Our target is a mean nearest-neighbour distance of 1.904 Å for WO3 (ReO3 type), within 0.001 Å. We vary the strain along [001] under uniaxial stress and calculate each setting with rev-vdW-DF2 in CP2K 2026.2. We restrict the search to -2, -1, 0, +1 and +2 %, since the setup allows runs at these settings only.

We start at 0 % and get 1.900 Å.
The result so far is too low. Since stretching a crystal usually moves its atoms apart, the search moves to +1 %, which gives 1.904 Å.
That meets the tolerance, and the search for 1.904 Å ends here.